Tuning the lattice parameter a of TiNbW2C4 (Pmm2) by pressure

We run VASP 6.6.1 with LAK at several values of the pressure until the lattice parameter a of TiNbW2C4 (Pmm2) lies within 0.0020 Å of 2.9777 Å. The setup permits runs at 0, 5, 10 and 15 GPa. No intermediate or further settings enter the calculation.

We begin with a run at 10 GPa. It gives 2.9606 Å. The current value is too low. Since pressure usually shortens the lattice parameters, the search moves to 0 GPa, which gives 2.9941 Å.

From a linear estimate through the last two points, the target lies at about 4.9 GPa. At the nearest setting, 5 GPa, we find 2.9768 Å. The value falls within the tolerance. We stop the search.